# Share of Pt replaced by Pd required for a given maximum instantaneous d-shell moment of CrPt3 (Cu3Au type)

This section determines the share of Pt replaced by Pd for which the maximum instantaneous d-shell moment of CrPt3 (Cu3Au type) is 3.64 μB within 0.03 μB. All runs use PBEsol+DMFT in w2dynamics 1.1.5 on the bands of Quantum ESPRESSO 7.5. Structural relaxation had been carried out beforehand with PBEsol. The DMFT results are for the paramagnetic state at 600 K. Runs are available at 0, 33.3, 50, 83.3 and 100 % and at no intermediate or further settings.

At 100 %, the first calculation gives 4.26 μB. With the first run at the edge of the range giving too high a value, the search could only move in one direction. 83.3 % was therefore used next and gave 4.11 μB. Drawing a straight line through the last two points puts the target near 31 %. The run at 33.3 %, the nearest available setting, gives 3.76 μB. The last step did not go far enough, although the direction was correct. The run at 0 % gives 3.63 μB. This is within the tolerance, so the search ends after four runs.